Problem: at which pressure does the density of SiGeN2F2 (Cmmm) reach 4.747 g/cm³, within 0.010 g/cm³? I answer this with PBE+D3(BJ) calculations in GPAW 26.7.0. The settings available to me are 0, 1.5, 3, 4.5 and 6 GPa, and nothing in between.

At 0 GPa I obtain 4.494 g/cm³. So far the value is too low. From physics, pressure raises the density. I therefore continue with 1.5 GPa, and the result is 4.577 g/cm³. I draw a straight line through the last two results. It meets the target near 4.6 GPa, so I run at 4.5 GPa, the closest setting, and get 4.700 g/cm³. A straight line through the last two runs reaches the target at about 5.6 GPa. The nearest available setting is 6 GPa, which gives 4.750 g/cm³. I am now within the tolerance of the target and stop after four runs.